The aim here is to find the shear strain between [001] and [010] at which InCu3Ag2Sn2 (Pm) has a mean nearest-neighbour distance of 2.6739 Å, within 0.0009 Å. The mean nearest-neighbour distance was calculated with PBE in VASP 6.6.1. The setting can take only the values 0, +1.5, +3 and +4.5 %, and no other values were available for the calculations.

A first run at 0 % gives 2.6919 Å. Because the first run was made at an extreme setting and its value came out too high, the search can move in one direction only. With +1.5 %, the result is 2.6861 Å.

A straight line through the last two runs reaches the target at about +4.7 %. The nearest available setting is +4.5 %, which gives 2.6738 Å. That result lies within the tolerance, so the search stops after three runs.